### Finding the pressure that gives Ti3SiC2 (P6_3/mmc) a chosen lattice parameter a

For Ti3SiC2 (P6_3/mmc), we search for the pressure that brings the lattice parameter a to 3.020 Å, accepting any result within 0.001 Å. All runs use HSE06 in the unnamed code. Runs are available at 0, 1.5, 3 and 6 GPa and at no other settings.

At 1.5 GPa, the starting point, the calculation yields 3.041 Å. The value obtained so far is too high. Since pressure usually shortens the lattice parameters, the next run uses 6 GPa, which gives 3.020 Å. With this result inside the tolerance, we stop after two runs.